The aim is to find the biaxial strain in the (111) plane that brings the birefringence of CsCl (CsCl type) to -0.0001 within 0.0006. We calculate this with PBEsol in VASP 6.6.1. We compute this quantity only at -1, -0.5, 0, +0.5 and +1 %.

Starting at +0.5 %, we obtain a value of 0.0029. This is too high, and a single run does not show which way to go, so we add a second run at 0 %, which gives 0.0000. The result meets the tolerance, and no further runs are needed.